A crystal with an electron affinity of 3.782 eV within 0.050 eV is sought among 12 films with (010) faces that contain arsenic. The calculations, performed one candidate at a time, employ r2SCAN in GPAW. The following table gives the band gap of the candidates, taken from previous calculations.

```
candidate	crystal structure	film	band gap (eV)
AlGa2As3(010)	Cmc2_1	6.9 Å	1.7
Tl3AsSe2S(010)	Cm	4.8 Å	2.2
Al4GaSb4As(010)	Cm	4.3 Å	1.8
Al2GaSb2As(010)	Imm2	12.7 Å	0.8
AlIn2As3(010)	Imm2	18.9 Å	1.1
Al4Sb2AsP(010)	Cm	4.1 Å	2.1
CuAsS(010)	Pnma	5.6 Å	1.1
GaIn2SbAs2(010)	Cm	8.6 Å	1.2
Al4SbAs3(010)	Cm	6.2 Å	0.5
Al3Sb2As(010)	Imm2	6.4 Å	0.5
RuAs4(010)	P2_1/c	10.2 Å	0.2
Al2InBi2As(010)	Cm	6.7 Å	0.2
```

As earlier results for films with (010) faces that contain arsenic show, candidates whose band gap is larger usually have an electron affinity that is smaller. The search is steered by this trend.

The first candidate is RuAs4(010), with a calculated electron affinity of 4.716 eV.

With the result too high, AlIn2As3(010) is selected for its larger band gap (1.1 eV). Its calculated value is 4.046 eV.

From a straight line through the last two results, a band gap of about 1.5 eV is expected to meet the target. The remaining candidate nearest to this is AlGa2As3(010), at 1.7 eV, giving 3.696 eV.

The value lies below the target. The next candidate, GaIn2SbAs2(010), has a smaller band gap of 1.2 eV and gives 3.778 eV.

With this result, the desired crystal has been found after four runs in total.